The aim of this experiment is to find the biaxial strain in the (001) plane at which ThTc2Si2 (I4/mmm) has a density of 9.123 g/cm³, with a tolerance of 0.007 g/cm³. The runs use optB86b-vdW in VASP. Calculations are available only at the following settings: -1.6, -0.8, 0, +0.8 and +1.6 %.

We begin at 0 %, which yields 9.083 g/cm³.

The value so far is too low. Since stretching a crystal usually lowers its density, the next run moves to -0.8 %, which gives 9.123 g/cm³.

This value satisfies the tolerance, so the protocol stops at this point.